**Screening of crystals that contain gallium for a target volume per atom**

To identify a crystal with a volume per atom of 14.16 Å³ (tolerance 0.70 Å³) among 12 crystals that contain gallium, SevenNet-l3i5 calculations were run in SevenNet for one candidate at a time. The table below lists the mean atomic mass, known in advance for each candidate.

```
candidate    structure  mean atomic mass (u)
Ga2Sb2P3Cl3       Pmm2                 58.22
AlGa6As5P2          Cm                 62.99
GaIn4As4N         I4mm                 84.27
Sc2GaAs2P        P-6m2                 56.74
Ga2Te5            I4/m                111.06
YAlGaN3           P2_1                 37.94
Ga5As3P2           R3m                 63.53
Ga3AlN4             Cm                 36.52
Al3GaInAs5          Cm                 64.01
Ga3As2P           P3m1                 65.00
Ga4SbAs3         P-43m                 78.18
AlGa3Ag4Te8         C2                105.53
```

Earlier results for crystals that contain gallium showed that those with a higher mean atomic mass mostly had a larger volume per atom. This guided the choice of candidates.

The initial candidate, AlGa3Ag4Te8, gave a volume per atom of 31.69 Å³.

Since the value exceeded the target, the next candidate had a lower mean atomic mass. This was YAlGaN3 (37.94 u), which gave 13.16 Å³.

Since the value fell short of the target, the next candidate had a higher mean atomic mass. This was Sc2GaAs2P (56.74 u), which gave 24.78 Å³.

No further candidate was calculated. Taken together, the results and the search rule indicated mean atomic mass between 37.94 u and 56.74 u for the wanted crystal, yet no untried candidate had a value there. Of all the results, that of YAlGaN3 came closest, with 13.16 Å³.